# A screen of crystals that contain oxygen by volume per atom

Which of 11 crystals that contain oxygen has a volume per atom of 12.47 Å³, within 0.10 Å³? The volume per atom is calculated with LDA+U in SIESTA, one candidate at a time. Each candidate's mean atomic mass is known from the start and appears in the following table.

```
candidate   structure  mean atomic mass (u)
Ca3Ti2SnO9       Cmmm                    32
HfTiO4         P2_1/m                    48
TiSiSn2O8         P-1                    37
HfGeO4           Cmmm                    53
HfTi3O8          Immm                    38
TiSiO4           Cmmm                    23
Ca3MnO4          C2/m                    30
Li8SnPbO8        Amm2                    28
Sr2TiSnO6      P4/mmm                    44
BaSrTiSnO6       Pmmm                    49
WMoO6            Pmm2                    47
```

Earlier data on crystals that contain oxygen show a tendency that helps here. Those with a higher mean atomic mass mostly also have a larger volume per atom, and the next candidate is chosen accordingly.

The first candidate is HfTi3O8, with a volume per atom of 10.76 Å³. Since the result lies below the target, we turn to a crystal with a higher mean atomic mass. This is Sr2TiSnO6, at 44 u, and it gives 12.46 Å³. This is close enough to 12.47 Å³, so this crystal is the answer to the search.